**Setting the minimum direct gap of Ba2TiSnO6 (P4/mmm) through the biaxial strain in the (110) plane**

I looked for the biaxial strain in the (110) plane at which the minimum direct gap of Ba2TiSnO6 (P4/mmm) reaches 4.00 eV, within 0.01 eV, by calculating it with GLLB-SC in GPAW. Prior to these calculations, the crystal structures were relaxed with LDA. Only -3, -2, -1 and 0 % can be used as settings.

Starting at 0 %, I obtain 4.09 eV.

First run: an extreme setting, and the value is too high. There is nothing further out in that direction, so the search moves the other way. -2 % gives 4.04 eV.

A linear estimate from the last two points gives about -3.6 %, so I chose the nearest available setting, -3 %. This yields 3.97 eV.

No available setting meets the tolerance. The target of 4.00 eV lies between the results for -3 % and -2 %, which are neighbouring settings, but neither is close enough. The closer of the two is -3 %, with 3.97 eV. A straight line between the two results reaches the target at about -2.6 %.